For MgTe (NiAs type), the share of Mg replaced by Zn is sought at which the lattice parameter a equals 4.10 Å to within 0.01 Å. The calculations use r2SCAN in the unnamed plane-wave code. Runs may be made at 0, 16.7, 50, 83.3 and 100 %. No other settings are possible.

At 50 %, the first calculation yields 4.16 Å.

This is too high. One run does not show which direction to take, so a second run is made at 0 %. It gives 4.21 Å.

Going the other way, to 83.3 %, gives 4.10 Å.

This agrees with the target of 4.10 Å within the tolerance. The search stops.